Problem: among 12 crystals that contain gallium, find one with a Young's modulus within 7 GPa of 56 GPa. Method: PBEsol, in VASP 6.6.1, calculating one candidate after another. For each candidate, the formation energy is available from earlier calculations, as listed here.

| candidate | structure | formation energy (eV/atom) |
|---|---|---|
| AlGa3InP5 | R3m | -0.3765 |
| GaAu2 | I4/mmm | -0.1258 |
| Ga2InCu | P4/mmm | 0.1220 |
| GaIn2P3 | I-4m2 | -0.2470 |
| Y2ScGaN4 | R3m | -1.4280 |
| GaAlP2 | I-42d | -0.4865 |
| GaIn2AsP2 | Imm2 | -0.2498 |
| GaCo3N | Pm-3m | -0.2663 |
| GaAlSb2 | P3m1 | -0.1026 |
| Al3Ga3Sb5As | P3m1 | -0.1320 |
| AlGa2As2P | P3m1 | -0.3771 |
| Ga2SbP | P3m1 | -0.1698 |

Earlier calculations on crystals that contain gallium show that the Young's modulus mostly decreases as the formation energy increases. This rule, which we apply only to crystals that contain gallium, guides the choice.

We start with AlGa2As2P. The calculation gives 111 GPa. Too high. We therefore choose GaAlSb2, whose formation energy is higher (-0.1026 eV/atom), and find 74 GPa. The linear estimate from the last two results is a formation energy of about 0.0309 eV/atom. We take Ga2InCu, whose formation energy of 0.1220 eV/atom is nearest, and obtain 10 GPa. The last step is to compare the remaining candidates with the range the search now calls for. By the search rule and the results so far, a formation energy between -0.1026 eV/atom and 0.1220 eV/atom is needed to reach 56 GPa. None of the untried candidates has one. With three runs made in total, the search ends, and the closest result belongs to GaAlSb2, with 74 GPa.